### Finding the pressure that gives HfB2 (P6/mmm) a target change in volume per atom

At what pressure does HfB2 (P6/mmm) reach a change in volume per atom of -0.9 %, to within 0.1 %? Calculations with PBE in VASP can settle this. You can't pick an arbitrary value here. Runs are possible only at 2.5, 5, 7.5 and 10 GPa.

The first run, at 5 GPa, gives -1.9 %. Too low, but a single run doesn't show the trend. A second run at 2.5 GPa gives -1.0 %. That is within the tolerance, so the search stops here.